This section searches 11 films that contain tellurium for one with an electron affinity of 3.28 eV to within 0.03 eV, calculating the electron affinity of each candidate in turn with HSE06@PBE in GPAW 26.7.0. The calculations used structures previously relaxed with PBE. The candidates and their band gap, taken from earlier calculations:

| candidate | crystal structure | film | band gap (eV) |
|---|---|---|---|
| MgCdTe2(11-20) | P3m1 | 7.0 Å | 2.8 |
| Zn2Cd2Hg2Te3S3(010) | – | 9 Å, S at the surface | 1.2 |
| Mg2CdHgTe4(010) | Cm | 7.0 Å | 2.3 |
| GeSn2Te2Se(010) | P2_1/m | 8.7 Å | 1.0 |
| Li6TeO6(10-11) | R-3 | 10.0 Å | 4.4 |
| Pb3Te2Se(10-10) | P-3m1 | 11.8 Å | 0.9 |
| ZnCd2Te3(11-20) | P3m1 | 6.9 Å | 2.2 |
| Cd3Te2Se(11-20) | P3m1 | 9.2 Å | 1.9 |
| Cd2TeSe(11-20) | P3m1 | 9.1 Å | 2.1 |
| SnPbTeS(11-20) | R3m | 6.6 Å | 0.8 |
| Bi2Sb2Te3Se3(010) | Cm | 4.2 Å | 2.4 |

In earlier results for films that contain tellurium, band gap and electron affinity mostly move in opposite directions, with a larger band gap corresponding to a smaller electron affinity. Candidates are chosen accordingly.

The first candidate is Mg2CdHgTe4(010). Its electron affinity comes out as 3.56 eV.

This is too high, so a crystal with a larger band gap is next: MgCdTe2(11-20), with a band gap of 2.8 eV. It gives 3.29 eV.

This is within the tolerance of the target, so this crystal is the one sought.